Search for a specific Debye temperature among crystals that contain indium

The question is which of 10 crystals that contain indium has a Debye temperature of 473 K, within 10 K. The Debye temperature was calculated for one candidate at a time, with PET-MAD-S 1.6 in UPET. From earlier calculations, the mean nearest-neighbour distance is already available for all candidates:

| candidate | structure | mean nearest-neighbour distance (Å) |
|---|---|---|
| GaIn3SbP3 | R3m | 2.50 |
| GaIn4BAs3P3 | Cm | 2.33 |
| AlIn2Sb3 | P-3m1 | 2.94 |
| InWO4 | Cmmm | 1.98 |
| Al5GaIn2As5N3 | Pm | 2.13 |
| CaLiIn2 | F-43m | 3.14 |
| Sc2InN3 | P-3m1 | 2.26 |
| In3Au2Pd | R3m | 2.72 |
| AlGaInSb3 | P3m1 | 2.69 |
| In2TeS | R-3m | 2.93 |

The choice of the next candidate is guided by earlier results for crystals that contain indium, in which a larger mean nearest-neighbour distance mostly coincided with a lower Debye temperature.

The first candidate is Al5GaIn2As5N3, with a calculated Debye temperature of 396 K.

Since the result is below the target, I chose a crystal with a smaller mean nearest-neighbour distance, namely InWO4 (1.98 Å), which gave 469 K.

That matches the target of 473 K, so this crystal is the one looked for.